Which of 15 crystals that contain zinc has a Debye temperature of 469 K, within 10 K? The Debye temperature is calculated with SevenNet-0 in SevenNet, one candidate at a time.

Here are the volumes per atom of all candidates, taken from earlier calculations.

\begin{tabular}{lrr}
\hline
candidate & structure & volume per atom (Å³) \\
\hline
NbZn3 & Cu3Au type & 15.4 \\
Zn2SO & P-4m2 & 15.9 \\
MgZn5O6 & R3 & 12.4 \\
ZnCd2TeS2 & Imm2 & 27.2 \\
ZnCd2Co6Si3 & Cmmm & 12.5 \\
Mg3Zn2CdO6 & Pm & 13.1 \\
Zn5PbSe6 & P3m1 & 25.7 \\
ZnSiO3 & Pnma & 8.6 \\
ZnIn2O4 & spinel & 13.3 \\
MgZnGeSnO6 & R3 & 11.1 \\
MgZnIn4O8 & F-43m & 13.3 \\
Ca2ZnCl2O2 & I4/mmm & 16.8 \\
ZnCo3C & Pm-3m & 10.5 \\
ZnCdSiGeO6 & R3 & 10.6 \\
ZnIn4CdO8 & F-43m & 13.9 \\
\hline
\end{tabular}

For crystals that contain zinc, earlier results suggest that volume per atom and Debye temperature move in opposite directions: a larger volume per atom usually means a lower Debye temperature. This is how the candidates are chosen. The search begins with NbZn3, whose Debye temperature is 280 K. That is below the target, so the next candidate has a smaller volume per atom: ZnSiO3, at 8.6 Å³. It gives 757 K. A linear estimate through the last two points gives a volume per atom of about 12.7 Å³. The remaining crystal closest to that is ZnCd2Co6Si3, at 12.5 Å³. It comes out at 388 K. From the last two results, a straight line meets the target at a volume per atom of roughly 11.6 Å³. Among those left, MgZnGeSnO6 is nearest with 11.1 Å³, and its result is 463 K. So this crystal meets the target 469 K, and no further candidates need to be checked.